Crystals that contain calcium: search for a set transverse speed of sound

The aim was to find which of 13 crystals that contain calcium had a transverse speed of sound of 3.57 km/s, within 0.05 km/s. The transverse speed of sound was calculated with PET-OMAD-S in UPET 0.3.1, one candidate at a time.

Values of the mean nearest-neighbour distance, taken from earlier calculations, were available for all candidates and are listed below.

```
candidate         structure  mean nearest-neighbour distance (Å)
Ca2PCl                 R-3m                               2.8472
Sr2CaO3               P-3m1                               2.4884
CaNi2P2              I4/mmm                               2.3971
CaH2                   Pnma                               2.2683
Ca2As5P                  Cm                               2.5292
CaRu4Sn6              I-42m                               2.6479
CaNbO3     cubic perovskite                               2.1569
Ca3PbS4               Pm-3m                               2.8586
CaF2               fluorite                               2.3465
CaGe2Sn              P4/mmm                               3.0852
CaZn5                P6/mmm                               2.6563
Ca5Se4S                Immm                               2.8902
Ca2TeS               P4/mmm                               2.9983
```

The choice of candidates followed earlier results for crystals that contain calcium, in which a larger mean nearest-neighbour distance mostly came with a lower transverse speed of sound.

First, CaH2 was calculated, giving 3.95 km/s. The result exceeded the target, and Sr2CaO3, whose mean nearest-neighbour distance was 2.4884 Å, was chosen for its larger mean nearest-neighbour distance. It gave 3.60 km/s. This crystal met the tolerance, and the search stopped after two runs.